Adjusting shear strain between [110] and [001] to reach a target band gap in GaAs (zinc blende)

At which shear strain between [110] and [001] does GaAs (zinc blende) have a band gap of 1.414 eV, to within 0.005 eV? Calculations with mBJ in VASP 6.6.1 are used to answer this. These results rest on structures relaxed earlier with PBEsol. For now, the runs are limited to the settings 0, +0.75, +1.5 and +2.25 %.

The first run, at 0 %, gives 1.448 eV.

Starting from an end setting gave a result that is too high. The search therefore proceeds in the one direction left open, to +1.5 %, where the result is 1.381 eV.

Using a straight line through the two latest results gives about +0.76 %, and the run at +0.75 %, the nearest setting, gives 1.416 eV.

Here the result falls within the tolerance around the target 1.414 eV, and the search ends.